The task is to find, among 10 films that contain vanadium, one whose net spin moment per atom is 1.3 μB to within 0.1 μB. Each candidate is calculated separately with PBE in SIESTA.

From earlier calculations we know the mean nearest-neighbour distance of each candidate. These values are collected below.

```
candidate       crystal structure                     film  mean nearest-neighbour distance (Å)
V2SeS(11-20)                    –    7 Å, S at the surface                               2.4270
V2Sn3O10(001)                   –    8 Å, V at the surface                               1.9169
Ti2V3Fe5(110)                   –  10 Å, Ti at the surface                               2.4138
VSe(11-20)                      –   7 Å, Se at the surface                               2.5305
V2SeO3(100)                     –   9 Å, Se at the surface                               1.9506
VNi4Si2Ge(100)                  –    9 Å, V at the surface                               2.3444
VPt3(100)                  I4/mmm                    5.8 Å                               2.7024
VO2(001)                 P4_2/mnm                    7.1 Å                               1.8370
V2SO3(100)                      –    9 Å, S at the surface                               1.9221
V2PSe(11-20)                    –    7 Å, P at the surface                               2.4026
```

Among films that contain vanadium, a larger mean nearest-neighbour distance mostly goes with a larger net spin moment per atom, according to earlier results. We use this to choose the next candidate. For the first candidate, VO2(001), the calculation gives 0.2 μB. Since the value is too low, we choose VSe(11-20), whose mean nearest-neighbour distance is larger, at 2.5305 Å. Its result is 1.3 μB. The search is therefore complete after two runs, and this crystal is the answer.